### Picking one of the crystals that contain gallium by its band gap

The target is a band gap of 3.3 eV, with a tolerance of 0.1 eV. There are 9 crystals that contain gallium to choose from. We calculate them one at a time, with HSE06 in VASP 6.6.1. All structures had been relaxed in advance. That relaxation used PBE, a different method.

The mean atomic mass does not need to be calculated. The table below gives it for every candidate.

| candidate | mean atomic mass (u) |
|---|---|
| AlGa2P3 (Imm2) | 43.23 |
| Al2GaBN4 (P3m1) | 23.82 |
| GaP (R-3m) | 50.35 |
| Ga3InAsN3 (P3m1) | 55.12 |
| ScGaIn2N4 (P3m1) | 50.04 |
| ScGa2B3N6 (P3m1) | 25.07 |
| GaSnPbH (P3m1) | 99.16 |
| Al4GaIn3As2P6 (Cm) | 53.61 |
| ScGaN2 (P3m1) | 35.67 |

Here is a useful pattern from earlier results. Among crystals that contain gallium, the band gap is mostly smaller when the mean atomic mass is higher. This guides the search.

The first candidate is Ga3InAsN3. Its band gap comes out as 0.0 eV. This result is too low. So we pick a crystal with a lower mean atomic mass. We choose Al2GaBN4, whose mean atomic mass is 23.82 u. It gives 4.6 eV. A straight line through the last two results puts the target at a mean atomic mass of about 32.67 u. Of the remaining candidates, ScGaN2 comes nearest (35.67 u), and it gives 3.3 eV. This crystal fits. The search is over.